A search is made among 12 crystals that contain niobium for a volume per atom of 15.34 Å³, within 0.20 Å³. One candidate at a time is calculated, with mBEEF in VASP 6.6.1.

Each candidate's mean atomic mass is known from the start. The values are as follows.

| candidate | structure | mean atomic mass (u) |
|---|---|---|
| KNaNb2O6 | R3m | 34 |
| Nb2C | Pnnm | 66 |
| NbN | NiAs type | 53 |
| Nb5Si3 | P6_3/mcm | 69 |
| NbN | WC type | 53 |
| Hf5NbB4 | P4/m | 103 |
| Ta3NbMo4 | P4/mmm | 127 |
| Nb2P3 | P-6m2 | 56 |
| Nb4VC2N3 | P-6m2 | 49 |
| NbRuMo2 | F-43m | 96 |
| TaNbBi2O8 | P2 | 68 |
| TiNbAlC | P-3m1 | 45 |

Previous results for crystals that contain niobium indicate that a higher mean atomic mass mostly comes with a larger volume per atom. Candidates were chosen with this in mind.

First candidate: KNaNb2O6. Result: 12.92 Å³.

Below target, so the next candidate has a higher mean atomic mass: Nb2C at 66 u, giving 13.73 Å³.

Too low. Next comes NbRuMo2, whose mean atomic mass is higher (96 u). Result: 15.38 Å³.

With this, a crystal matching the target of 15.34 Å³ is identified. The search ends here.